Among 14 crystals of two elements, one with a volume per atom of 24.69 Å³ within 1.00 Å³ is sought. Candidates are calculated one after another using PBE in VASP 6.6.1. Already known for all candidates is the mean atomic mass, shown in the table below.

```
candidate    structure  mean atomic mass (u)
LaF2         CdI2 type                  59.0
RuC4            I4/mmm                  29.8
WSe4             I-43m                  99.9
AlRh2           P6/mmm                  77.6
GaAs2            P-3m1                  73.2
Sb2As             Pnnm                 106.1
Sc3Zr         P6_3/mmc                  56.5
MgW               C2/m                 104.1
Al2Cu            P-3m1                  39.2
BaZn3       Cu3Au type                  83.4
NbCu2      cubic Laves                  73.3
OsH            WC type                  95.6
CsAs2         fluorite                  94.3
BO           rock salt                  13.4
```

For crystals of two elements, previous results show a larger volume per atom in most cases where the mean atomic mass is higher. This relation directs the search.

The search begins with Sb2As, whose volume per atom comes out as 28.10 Å³. A result above the target calls for a crystal with a lower mean atomic mass. The next candidate, CsAs2 (94.3 u), gives 37.89 Å³. With CsAs2, the result moves away from the target, which shows that the mean atomic mass is not all that counts. The search is continued. Since the result is too high, Sc3Zr is chosen next for its lower mean atomic mass (56.5 u). Its calculation yields 24.10 Å³. The result matches the target of 24.69 Å³ within the tolerance, so this is the crystal that was looked for.